**Finding the strain along [010] under uniaxial stress that sets the minimum direct gap of BiSbO4 (Cmmm)**

We look for the strain along [010] under uniaxial stress at which BiSbO4 (Cmmm) has a minimum direct gap of 2.744 eV. A deviation of up to 0.004 eV is accepted. Each run is a G0W0@PBE calculation with VASP. We did not relax the structures again here. They had already been relaxed with PBE. Runs can be done at 0, +0.8, +1.6 and +2.4 % and nowhere else. Any answer has to come from one of these settings.

At +1.6 %, the first calculation gives 2.773 eV.

The result lies above the target. A second run at +0.8 % should show the direction. It gives 2.743 eV.

This meets the target. At +0.8 %, the value is 2.743 eV, after two runs in total.

If exactly 2.744 eV is needed, interpolation points to about +0.827 %.